Matching a target mean nearest-neighbour distance within crystals that contain tellurium

This search covers 17 crystals that contain tellurium. It looks for a mean nearest-neighbour distance of 3.10 Å, within 0.04 Å. Each run is a MACE-MPA-0 calculation in MACE for a single candidate.

The following table gives each candidate with its mean atomic mass, known beforehand.

| candidate | mean atomic mass (u) |
|---|---|
| Li2HgSiTeSe3 (Cc) | 75.88 |
| Pb3Te2Se (C2/c) | 159.30 |
| Mg3Te2Se (P-6m2) | 67.85 |
| Co2CuTe4 (spinel) | 98.83 |
| Y6TeO12 (R-3) | 44.90 |
| Ge3SnTeSe3 (P4/mmm) | 87.64 |
| CdFeTe2 (P-4m2) | 105.86 |
| La2TeSO2 (Aem2) | 78.25 |
| Ge2Bi2Te5 (Cm) | 133.47 |
| FeCoTe2 (Imm2) | 92.49 |
| Hg2Pb3Te5 (C2/m) | 166.08 |
| Ca6P2TeC (P4/mmm) | 44.20 |
| ZnTe (zinc blende) | 96.49 |
| GeSnTe2 (C2/m) | 111.63 |
| LiTaTeO6 (Imma) | 45.72 |
| InAuTeSe (R3m) | 129.59 |
| GaAgTe2 (R3m) | 108.20 |

The choice of candidates relies on earlier results for crystals that contain tellurium. There, the mean nearest-neighbour distance mostly rises with the mean atomic mass. Those with a higher mean atomic mass mostly have a larger mean nearest-neighbour distance.

The first candidate is GeSnTe2. Its mean nearest-neighbour distance comes out as 3.05 Å. Too low. The next pick is InAuTeSe, whose mean atomic mass is higher, at 129.59 u. It gives 2.72 Å. InAuTeSe did not bring the result closer. The mean atomic mass is only a rough guide. Since the value is too low, Hg2Pb3Te5 follows. Its mean atomic mass of 166.08 u is higher. The calculation gives 3.11 Å. This crystal matches the target of 3.10 Å. The search is complete after three runs.